Goal: find the pressure at which the density of TiNbSiGe (Pmmm) reaches 6.83 g/cm³, within 0.02 g/cm³. Calculations with PET-MAD-S 1.6 in UPET. We can compute at 0, 2.5, 5 and 10 GPa, and at no setting in between.

The starting run, at 0 GPa, yields 6.34 g/cm³. Current result: too low. Because pressure raises the density, 5 GPa is the setting to try next. The run gives 6.59 g/cm³.

Straight-line estimate: 9.8 GPa. Next run at 10 GPa, the nearest available, returns 6.82 g/cm³. This is within tolerance of the target, so the search ends.